Finding the share of Al replaced by Ga that gives BaAl2O4 (P6_322) a set electronic permittivity

For BaAl2O4 (P6_322), the share of Al replaced by Ga that gives an electronic permittivity of 3.30, within 0.02, is sought with PBEsol calculations in the unnamed plane-wave code. Available settings for runs: 25, 50, 75 and 100 %, and none in between.

At 100 %, the result is 3.50.

The first run used the extreme setting and gave a value that is too high, so only settings on one side remain. The next is 75 %, which gives 3.37.

A linear estimate from the last two runs puts the target near 62 %. The closest setting, 50 %, yields 3.25.

No setting meets the target of 3.30. It lies between the results of the neighbouring settings 50 % and 75 %, but neither is within tolerance. The closest is 50 %, at 3.25. A straight line between the two results reaches the target at about 60 %.